Aim: find the strain along [110] under uniaxial stress at which Ni2Cu3 (I4/mmm) has a volume per atom of 11.46 Å³ (tolerance 0.01 Å³). Method: MEAM, run in LAMMPS. Possible settings for the runs: 0, +1, +2 and +3 % only.

At +2 % the result is 11.49 Å³. +1 % next, because the value is too high and stretching a crystal usually gives it more volume. Result: 11.46 Å³. This is close enough to 11.46 Å³, so the search ends here, after two runs.